For Al7GaP8 (Pm), the strain along [010] under uniaxial stress is sought that gives a uniaxial stress of 2.763 GPa to within 0.300 GPa. Each setting is evaluated with r2SCAN in the unnamed plane-wave code. Calculations are available only at -2, -1, +1 and +2 %, so the question can be answered only for these settings.

The search begins at -1 %, where the result is -1.415 GPa. It is known that more stretching needs more tensile stress. With the current value too low, the search therefore continues at +2 %, where the result is 2.663 GPa. That value is acceptable, and the search is complete.